Using the unnamed code with r2SCAN, we screen 9 crystals that contain titanium one by one for a phonon-limited resistivity at 300 K of 39.01 μΩ cm within 1.00 μΩ cm. Each candidate's Drude plasma energy, taken from earlier calculations, is listed in the table.

\begin{tabular}{lr}
\hline
candidate & Drude plasma energy (eV) \\
\hline
TiNbAl4 (Amm2) & 4.179 \\
TiC (rock salt) & 3.835 \\
TiTaW2 (Heusler) & 8.160 \\
TiMoGe2 (P4mm) & 5.168 \\
TiAl2Co (P4/mmm) & 4.559 \\
TiWSi2Ge2 (F222) & 3.330 \\
TiTaAl4 (Amm2) & 4.544 \\
Ti3C2 (P-3m1) & 3.155 \\
HfTiC (R3m) & 3.829 \\
\hline
\end{tabular}

For crystals that contain titanium, earlier results link a higher Drude plasma energy mostly to a lower phonon-limited resistivity at 300 K. This guides the selection.

TiC is tried first, with a phonon-limited resistivity at 300 K of 11.72 μΩ cm. This is too low, so a crystal with a lower Drude plasma energy follows: Ti3C2 (3.155 eV), giving 42.50 μΩ cm. Joining the last two results by a straight line gives a Drude plasma energy of about 3.232 eV for the target. TiWSi2Ge2, with 3.330 eV, is nearest and gives 41.87 μΩ cm. The value is too high. HfTiC, with a higher Drude plasma energy (3.829 eV), gives 33.55 μΩ cm. No untried candidate has a Drude plasma energy between 3.330 eV and 3.829 eV, the interval implied by the results so far and by the rule guiding the search. The search therefore ends without a match. The closest result is 41.87 μΩ cm, for TiWSi2Ge2.